Runs with LDA in VASP 6.6.1 search for the pressure that brings the volume per atom of B6P (R-3m) to 8.151 Å³, within 0.030 Å³. Runs are possible only at 0, 5, 10 and 15 GPa.

Run one: 5 GPa, giving 8.324 Å³. So far the result is too high, and pressure lowers the volume per atom. That points to 10 GPa, which gives 8.151 Å³. This lies within the tolerance. Done in two runs.